Here the target is a band gap of 11.506 eV for LiF (rock salt), within 0.007 eV, and the quantity we vary is the strain along [001] under uniaxial stress. Calculations are done with HSE06@PBE in GPAW 26.7.0. Before the calculations, all structures were relaxed with a different method, PBEsol. Keep in mind that calculations are available only at -0.8, 0, +0.8 and +1.6 %, so the answer has to be one of these settings.

The first run, at 0 %, gives 11.472 eV. Too low. To learn which direction helps, we make a second run at -0.8 % and obtain 11.501 eV. That is within the tolerance, which ends the search after two runs.